## Looking through crystals that contain chromium to match a required maximum zone-centre phonon frequency without LO shift

This search looked for a crystal among 13 crystals that contain chromium with a maximum zone-centre phonon frequency without LO shift of 365.01 cm⁻¹, within 20.00 cm⁻¹. The maximum zone-centre phonon frequency without LO shift was computed one candidate at a time, with MACE-MPA-0 in MACE.

For each candidate, the bulk modulus was known from earlier calculations. The values were as follows.

| candidate | structure | bulk modulus (GPa) |
|---|---|---|
| HfCr2WN4 | P3m1 | 261.6 |
| Cr4CN3 | Pm-3m | 214.8 |
| CrFeO3 | R3c | 145.7 |
| Ti2VCrC4 | C2/m | 289.4 |
| NbCrSiC | Pmm2 | 215.3 |
| ZrTi3CrN5 | I4mm | 243.5 |
| Ta6Cr7 | R-3m | 210.7 |
| Hf3Cr2N5 | R-3m | 237.3 |
| CrFeCo2N4 | Cm | 84.5 |
| Cr6CdGe | Pm-3 | 182.8 |
| TaCr2CN2 | Amm2 | 260.1 |
| CrFe2CoNi8 | P4/mmm | 203.8 |
| CrMo7N8 | Pmm2 | 403.1 |

The choice was guided by earlier results for crystals that contain chromium, in which a higher bulk modulus was mostly found together with a higher maximum zone-centre phonon frequency without LO shift.

The search began with Cr6CdGe. Its maximum zone-centre phonon frequency without LO shift came out as 242.23 cm⁻¹. The value was too low. The next candidate therefore had a higher bulk modulus: ZrTi3CrN5, with 243.5 GPa, which gave 533.36 cm⁻¹. A straight line through the last two results put the target at a bulk modulus of about 208.4 GPa. Of the remaining candidates, Ta6Cr7 came closest, with 210.7 GPa, and it gave 282.47 cm⁻¹. A linear estimate from the last two results placed the target at a bulk modulus of about 221.5 GPa. The nearest candidate left was NbCrSiC (215.3 GPa), which gave 358.71 cm⁻¹. Since this was close enough to 365.01 cm⁻¹, this crystal was the one looked for and the search ended after four runs.